Calculations with RPBE in SIESTA 5.4.2 were made, one candidate at a time, to find which of 8 films with (110) faces reached an ionisation energy of 4.71 eV, within 0.20 eV.

The band gap of each candidate was already known from earlier calculations and is listed below.

| candidate | crystal structure | film | band gap (eV) |
|---|---|---|---|
| Sn4PbTe5(110) | I4/mmm | 9.7 Å | 0.555 |
| SiGeO4(110) | I4_1md | 6.5 Å | 2.466 |
| ZrSiO4(110) | I4_1/amd | 7.0 Å | 3.953 |
| AlN(110) | zinc blende | 9.3 Å | 2.680 |
| LuN(110) | rock salt | 10.1 Å | 0.487 |
| BSb(110) | zinc blende | 3.7 Å | 0.907 |
| TiO2(110) | rutile | 13.1 Å | 2.058 |
| KNaAu2(110) | P4/mmm | 5.3 Å | 0.218 |

Earlier results for films with (110) faces showed that those with a larger band gap mostly had a higher ionisation energy, and this guided the choice of candidates.

For the first candidate, KNaAu2(110), the calculation gave an ionisation energy of 2.78 eV. This was too low, so a crystal with a larger band gap was tried next: BSb(110), with a band gap of 0.907 eV. It gave 4.71 eV. With this result the crystal being looked for had been found, after two runs.